Here the aim was a Young's modulus of 1117.2 GPa, within 10.0 GPa, among 10 elemental crystals. Each candidate was calculated in turn at the rev-vdW-DF2 level in VASP 6.6.1. Below, the candidates are listed together with their volume per atom, taken from earlier calculations.

```
candidate     volume per atom (Å³)
Mn (bcc)                     10.65
Sn (diamond)                 36.11
W (bcc)                      15.82
Ag (fcc)                     17.18
Cu (fcc)                     11.71
Au (fcc)                     17.51
As (R-3m)                    21.94
Ti (fcc)                     16.91
Ni (fcc)                     10.64
C (diamond)                   5.68
```

Guided by earlier results for elemental crystals, candidates were chosen on the basis that a larger volume per atom mostly goes with a lower Young's modulus among them.

With Sn as the first candidate, the Young's modulus is 51.7 GPa. Next, Ni was chosen for its smaller volume per atom of 10.64 Å³, since the previous value was too low. It yields 247.2 GPa. With the value below the target, we turned to C, whose volume per atom is smaller at 5.68 Å³, giving 1113.3 GPa. This crystal is therefore the one sought, and the search ended after three runs.